We are given 13 crystals that contain titanium. We look for one whose minimum direct gap equals 0.74 eV to within 0.04 eV. Each candidate is calculated separately with GLLB-SC in GPAW. All crystal structures had been optimized with PBE+D3(BJ) before the calculations. The following table lists the mean atomic mass of each candidate, which is known beforehand.

<table>
<tr><th>candidate</th><th>structure</th><th>mean atomic mass (u)</th></tr>
<tr><td>ZrTiCl8</td><td>P2</td><td>42.3</td></tr>
<tr><td>Ti2BrN2F</td><td>Pmm2</td><td>37.1</td></tr>
<tr><td>TiSnS4</td><td>P3m1</td><td>49.1</td></tr>
<tr><td>TiPtS4</td><td>P2/m</td><td>61.9</td></tr>
<tr><td>TiSnS4</td><td>P-3m1</td><td>49.1</td></tr>
<tr><td>TiSnSe2S2</td><td>P3m1</td><td>64.8</td></tr>
<tr><td>TiBrN</td><td>Pmmn</td><td>47.3</td></tr>
<tr><td>Hf2TiS6</td><td>P-3m1</td><td>66.4</td></tr>
<tr><td>Hf2TiSe3S3</td><td>P3m1</td><td>82.0</td></tr>
<tr><td>HfTiS4</td><td>P2/m</td><td>59.1</td></tr>
<tr><td>ZrHf2TiS8</td><td>P2/m</td><td>62.7</td></tr>
<tr><td>HfTiI8</td><td>P2</td><td>124.2</td></tr>
<tr><td>ZrTiSn2S8</td><td>P2</td><td>52.7</td></tr>
</table>

Earlier results give us a guide for crystals that contain titanium. In them, the mean atomic mass and the minimum direct gap mostly move in opposite directions. So a higher mean atomic mass points to a smaller minimum direct gap. A first calculation for ZrTiSn2S8 yields a minimum direct gap of 0.96 eV. That value is too high. A higher mean atomic mass should help, so we try HfTiS4 (59.1 u). The result is 0.86 eV. We draw a straight line through the last two results. It reaches the target near a mean atomic mass of 66.8 u. The closest candidate left is Hf2TiS6 (66.4 u), which gives 1.05 eV. The result for Hf2TiS6 moved away from the target. This goes against the rule of thumb. Clearly the mean atomic mass is not all that counts. We continue the search. We are above the target. We therefore move to a higher mean atomic mass. The candidate Hf2TiSe3S3 has 82.0 u and gives 0.73 eV. That is close enough to 0.74 eV. This crystal is our answer.